At which biaxial strain in the (0001) plane does the band gap of Na3Sb (P6_3/mmc) reach 1.00 eV, within 0.01 eV? We answer this with HSE06@PBE calculations in GPAW. All calculations start from structures relaxed beforehand with PBEsol. The settings you can choose from are -0.8, 0, +0.8 and +1.6 %, and nothing in between can be run.

We start at 0 % and get 1.03 eV. The result is too high, but a single run cannot tell us which way to move. A second run at +1.6 % gives 0.97 eV. Drawing a straight line through the last two results, we expect the target at about +0.80 %. We run at the closest available setting, +0.8 %, and get 1.00 eV. This is within the tolerance, so the search ends here.